Among 14 films that contain niobium, one is sought whose work function equals 4.498 eV within 0.070 eV. The candidates are calculated one after the other with PBE in Quantum ESPRESSO 7.5. The mean nearest-neighbour distance of each candidate is known from earlier calculations and is listed below.

| candidate | crystal structure | film | mean nearest-neighbour distance (Å) |
|---|---|---|---|
| TaNbP2(010) | Cm | 8.3 Å | 2.475 |
| Ti2NbN3(100) | C2/m | 6.5 Å | 2.062 |
| Zr2NbN3(10-10) | – | 8 Å, Nb at the surface | 2.213 |
| ZrHfNbN3(100) | P2_1/m | 11.2 Å | 2.147 |
| NbW(010) | Cmme | 9.1 Å | 2.744 |
| HfNbC2(11-20) | P-6m2 | 8.0 Å | 2.177 |
| NbAl(11-20) | WC type | 8.8 Å | 2.775 |
| TaNbC(11-20) | P3m1 | 7.8 Å | 2.125 |
| HfNbN2(11-20) | P-6m2 | 6.1 Å | 2.101 |
| TiNbP2(100) | Imm2 | 8.3 Å | 2.452 |
| Ta2NbN3(10-10) | P-62m | 8.9 Å | 2.154 |
| HfNb3N4(100) | Imm2 | 6.0 Å | 2.085 |
| NaNbO2(11-20) | P6_3/mmc | 4.5 Å | 2.018 |
| Nb6C5(110) | C2/m | 4.5 Å | 2.075 |

Since earlier results for films that contain niobium show that a larger mean nearest-neighbour distance mostly accompanies a larger work function, this relation serves as a guide in choosing among the candidates. Starting with NbW(010), the calculated work function is 4.591 eV. The value is too high. Taking TaNbP2(010) next, whose mean nearest-neighbour distance is 2.475 Å and thus smaller, gives 4.643 eV. For TaNbP2(010), the result moved in the wrong direction, which shows that the mean nearest-neighbour distance is not the sole guide. The search is continued. Since the value is too high, a candidate with a smaller mean nearest-neighbour distance is chosen, namely Zr2NbN3(10-10) (2.213 Å). The calculation gives 3.542 eV. A straight line through the last two results puts the target at a mean nearest-neighbour distance of about 2.440 Å. Of the crystals left, TiNbP2(100) comes nearest, with 2.452 Å. It gives 4.539 eV. This lies within the tolerance, and the crystal is accordingly the one sought.